Which of 11 crystals of four elements attains an effective hole mass of 2.089 mₑ, within a tolerance of 0.090 mₑ? Candidates are calculated in turn, at the PBE+D3 level in VASP 6.6.1. The geometries used here are those obtained from an earlier relaxation with PBE.

From earlier work, the band gap is available for each of the candidates, and is collected in the following table.

```
candidate           band gap (eV)
MgZn6CdO8 (Cm)                0.8
Cd2GeSnO6 (R3)                0.7
Cs2RbSn3I9 (P-3m1)            0.5
AgHgAsS3 (Cc)                 1.2
AlGaCu2S4 (I-4)               1.1
Mg2GeSnO6 (R3)                2.4
Al4GaBN6 (Cm)                 3.7
Mg2ZnCdO4 (Amm2)              1.5
AlGa3In2N6 (Pm)               0.5
AlGa3In4O12 (R3)              1.7
MgCdSe2O8 (C2/m)              2.3
```

Earlier results for crystals of four elements show that those with a larger band gap mostly have a larger effective hole mass, and this guides the choice of candidate.

1. Starting with MgCdSe2O8, one obtains an effective hole mass of 1.855 mₑ.
2. This is too low, so a crystal with a larger band gap is taken next: Mg2GeSnO6, whose band gap is 2.4 eV. It gives 2.078 mₑ.

This is the crystal that was sought, and the search ends after two runs.